A target bulk modulus among crystals of space group I4/mmm that contain oxygen

Among 12 crystals of space group I4/mmm that contain oxygen, a crystal with a bulk modulus of 49.98 GPa within 6.00 GPa is sought. The bulk modulus is calculated for one candidate at a time, with PBEsol in the unnamed plane-wave code. The table below lists the formation energy of each candidate, taken from earlier calculations.

```
candidate      formation energy (eV/atom)
Ba2CaNb4PbO12                     -2.6977
Na2La2Si3O10                      -2.8158
Sr2SiO4                           -2.9429
CrRe2MoO12                        -1.7071
Sr2Ti2P2OF2                       -2.4625
Sr3Al2O6                          -2.9870
Ba2Cu3As2O2                       -1.0814
CsAuO                             -0.8501
Ba2Fe2Se2Cl2O                     -1.4112
Ba3Sc2O6                          -3.1444
Ba4ZrHfPb2O12                     -2.5778
Ba4ZrHf2TiO12                     -3.3612
```

Earlier results for crystals of space group I4/mmm that contain oxygen show that those with a higher formation energy mostly have a lower bulk modulus. For crystals of space group I4/mmm that contain oxygen, this is used to guide the choice. For Ba2CaNb4PbO12, the first candidate, a bulk modulus of 189.51 GPa is obtained. A higher formation energy is sought because the last value is too high. The candidate CsAuO (-0.8501 eV/atom) is taken and gives 26.21 GPa. By linear estimate, the target corresponds to a formation energy of about -1.1190 eV/atom. The next candidate is therefore Ba2Cu3As2O2, whose formation energy is -1.0814 eV/atom. It gives 69.82 GPa. For the target of 49.98 GPa, the formation energy of the wanted crystal is placed between -1.0814 eV/atom and -0.8501 eV/atom by the results so far and the search rule. No remaining candidate was found in this range. Of the three runs made, the closest result was given by Ba2Cu3As2O2, at 69.82 GPa.